**The ionisation energy of films with (100) faces and the choice of a candidate**

One at a time, candidates from 10 films with (100) faces are calculated with WC in GPAW 26.7.0 until one shows an ionisation energy of 7.94 eV, within 0.04 eV. Relaxation of the crystal structures had been done with r2SCAN before the present calculations.

Earlier calculations give the band gap of each candidate, as listed below.

| candidate | crystal structure | film | band gap (eV) |
|---|---|---|---|
| GaTlSe2(100) | I4/mcm | 11.9 Å | 0.656 |
| GaAlN2(100) | Pca2_1 | 13.6 Å | 2.247 |
| PbSbS2Br(100) | C2/m | 13.7 Å | 0.966 |
| Ag2S3(100) | Fdd2 | 6.0 Å | 0.836 |
| ZnCd2SeS2(100) | I-4m2 | 8.1 Å | 1.471 |
| Al2InSb3(100) | I-4m2 | 11.1 Å | 0.533 |
| Pb2SeS(100) | P4/nmm | 6.4 Å | 0.735 |
| Ga2In3As5(100) | Imm2 | 4.2 Å | 1.607 |
| Ga5Sb3As2(100) | Imm2 | 4.2 Å | 1.220 |
| SiGeO4(100) | Cmmm | 15.2 Å | 2.661 |

The choice of candidates rests on earlier results for films with (100) faces: in these, a larger band gap usually comes with a higher ionisation energy.

1. GaTlSe2(100) is taken first, with a result of 5.59 eV.
2. The result is too low. The next candidate therefore has a larger band gap: GaAlN2(100), at 2.247 eV, which gives 5.70 eV.
3. This is too low, so a crystal with a larger band gap comes next: SiGeO4(100), with a band gap of 2.661 eV. It gives 7.93 eV.

The value matches 7.94 eV within the tolerance, so this is the crystal sought.